A search of crystals of 5 elements for a prescribed formation energy

Among 9 crystals of 5 elements, we seek a crystal whose formation energy equals -0.50 eV/atom to within 0.08 eV/atom. Candidates are calculated one after the other with SCAN, using VASP.

Values of the volume per atom are available for every candidate from prior calculations. They are given in the table.

```json
[
  {"candidate": "LiTaNbHO6", "structure": "R3", "volume per atom (Å³)": 9.71},
  {"candidate": "La6Ag2SiGeS14", "structure": "P3", "volume per atom (Å³)": 23.11},
  {"candidate": "KLiTaNbO6", "structure": "R3", "volume per atom (Å³)": 12.46},
  {"candidate": "KCdCClO3", "structure": "P-6m2", "volume per atom (Å³)": 16.24},
  {"candidate": "TiGeSn2Se4S4", "structure": "C2", "volume per atom (Å³)": 28.21},
  {"candidate": "LaTiAlSnO6", "structure": "F-43m", "volume per atom (Å³)": 11.35},
  {"candidate": "LiTaNbAgO6", "structure": "R3", "volume per atom (Å³)": 11.62},
  {"candidate": "Ti2Al2NiCu2Pt", "structure": "P-4m2", "volume per atom (Å³)": 13.32},
  {"candidate": "Ti2Al2Cu2PtRh", "structure": "P-4m2", "volume per atom (Å³)": 13.76}
]
```

Among crystals of 5 elements, a larger volume per atom has mostly gone with a higher formation energy in earlier results, and the choice is made accordingly.

For Ti2Al2NiCu2Pt, the first candidate, the calculation gives -0.76 eV/atom. Since the value is too low, the search moves to a larger volume per atom and takes KCdCClO3 (16.24 Å³), which yields -1.67 eV/atom. The result for KCdCClO3 moved away from the target, contrary to the rule of thumb, so the volume per atom alone does not determine the outcome. The search continues. Since the value is too low, the search moves to a larger volume per atom and takes La6Ag2SiGeS14 (23.11 Å³), which yields -1.83 eV/atom. The rule of thumb fails for La6Ag2SiGeS14, whose result moved away from the target. Factors other than the volume per atom evidently contribute, and further candidates are examined. Being below the target, the result points to a crystal with a larger volume per atom. For TiGeSn2Se4S4, with 28.21 Å³, the calculation gives -0.54 eV/atom. The crystal thus meets the target of -0.50 eV/atom, and no further candidate is examined.